Using VASP with r2SCAN, the search determines the strain along the line at right angles to a shortest lattice vector under uniaxial stress at which the electron affinity of CrClO (single layer) equals 4.921 eV, within a tolerance of 0.005 eV. The available settings are -1, -0.5, 0, +0.5 and +1 %, and runs at any other setting are not possible.

The search begins at +1 %, where the calculation gives 5.024 eV. With the starting setting at the edge of what is available and its result above the target, the search can only proceed in one direction. It moves to 0 %, where the calculation returns 4.971 eV. Following a straight line through the previous two runs, the target should lie near −0.94 %. The nearest setting that can be used is −1 %, and it yields 4.921 eV. This meets the target within the allowed tolerance, and the search ends with three runs in total.